We searched 14 crystals that contain scandium for one with a mean nearest-neighbour distance of 2.78 Å, within 0.03 Å, calculating the mean nearest-neighbour distance of each candidate in turn with PET-OMAD-S in UPET.

The known mean atomic mass of each candidate is given below.

| candidate | structure | mean atomic mass (u) |
|---|---|---|
| Sc3AlIn2N6 | C2/m | 39.63 |
| LaSc3Si4Ge4 | C222 | 56.39 |
| Sc3Sn | Cu3Au type | 63.39 |
| YScN2 | P4/mmm | 40.47 |
| La2Sc2Ga2InN7 | Imm2 | 51.43 |
| Y2ScInN4 | P4mm | 49.20 |
| YScInN3 | Cmmm | 48.45 |
| LiScTeS | Pmm2 | 52.89 |
| ScAl2GaN4 | P4mm | 28.08 |
| Sc2B3N5 | R3m | 19.24 |
| MgScGe2 | Amm2 | 53.63 |
| ScNbGa2 | Pmm2 | 69.33 |
| Mg2ScCuS4 | Amm2 | 35.67 |
| MgSc2N | P6_3/mmc | 32.06 |

For crystals that contain scandium, earlier results had shown that the mean atomic mass and the mean nearest-neighbour distance mostly rose together, with a higher mean atomic mass giving a larger mean nearest-neighbour distance. We relied on this when choosing.

The calculation for the first candidate, Y2ScInN4, gave 2.27 Å. Since the value was too low, the next candidate had a higher mean atomic mass. This was ScNbGa2, with a mean atomic mass of 69.33 u, and it gave 2.80 Å. This was the crystal we had been looking for, and the search ended there.